At which share of Se replaced by S does the transverse speed of sound of PbSe (rock salt) reach 1.930 km/s, within 0.008 km/s? We answer this with r2SCAN calculations in the unnamed plane-wave code. Only the settings 0, 25, 50, 75 and 100 % are available for runs.

A first run at 100 % gives 2.061 km/s.

The first result, taken at an end of the range, was too high. That leaves settings on one side only, so we go on with 75 %, which yields 2.013 km/s.

From the last two runs, a linear estimate puts the target at about 32 %. At 25 %, the nearest available setting, the result is 1.930 km/s.

This is within the tolerance, so the search stops here.

For reference, the table gives every run in the order in which it was done.

```
share replaced (%),transverse speed of sound (km/s)
100,2.061
75,2.013
25,1.930
```